Finding the thickness of a film with (11-20) faces that gives CaAlSi (P-6m2) a chosen mean nearest-neighbour distance

At which thickness of a film with (11-20) faces does the mean nearest-neighbour distance of CaAlSi (P-6m2) come to 2.678 Å, within 0.002 Å? Calculations with PBEsol in GPAW answer this. Runs are available only at the following settings: 4.2, 6.3, 8.4 and 10.5 Å.

At 8.4 Å, the starting point, the result is 2.669 Å. The value is below the target, and a single run cannot tell the direction. A second run at 4.2 Å gives 2.633 Å.

The step went in the wrong direction, so the search turns around to 10.5 Å, which gives 2.678 Å. That is within the tolerance of the target, so the search ends after three runs in total.

The following table gathers every run described so far, listed in the order they were done.

```
thickness (Å),mean nearest-neighbour distance (Å)
8.4,2.669
4.2,2.633
10.5,2.678
```